We looked for a crystal among 10 crystals that contain niobium whose formation energy is -0.219 eV/atom, with a tolerance of 0.030 eV/atom. Each candidate was calculated in turn with r2SCAN in VASP. From earlier calculations we already know the mean nearest-neighbour distance for every candidate. These values are shown here:

\begin{tabular}{lr}
\hline
candidate & mean nearest-neighbour distance (Å) \\
\hline
NbCo2Ru (P4/mmm) & 2.618 \\
Ta2NbC3 (C2/m) & 2.223 \\
TaNbVCN2 (Amm2) & 2.069 \\
TiNb2N3 (P4/mmm) & 2.166 \\
Ta2NbP3 (P-3m1) & 2.517 \\
Nb2Co3Ru (P6\_3/mmc) & 2.506 \\
NbGe2 (P6\_222) & 2.668 \\
NbCo2Ir (P4/mmm) & 2.625 \\
Nb3Sn (Pm-3n) & 2.730 \\
NbW3C2N2 (Pmm2) & 2.180 \\
\hline
\end{tabular}

Previous results for crystals that contain niobium suggest that the mean nearest-neighbour distance and the formation energy tend to rise together: a larger mean nearest-neighbour distance mostly means a higher formation energy. We let this guide our choice.

The first candidate is NbGe2, and its formation energy comes out as -0.335 eV/atom. The result is too low. Nb3Sn, with a mean nearest-neighbour distance of 2.730 Å, is a candidate with a larger mean nearest-neighbour distance, and it gives -0.223 eV/atom. This crystal fits the target of -0.219 eV/atom, and the search ends after two runs.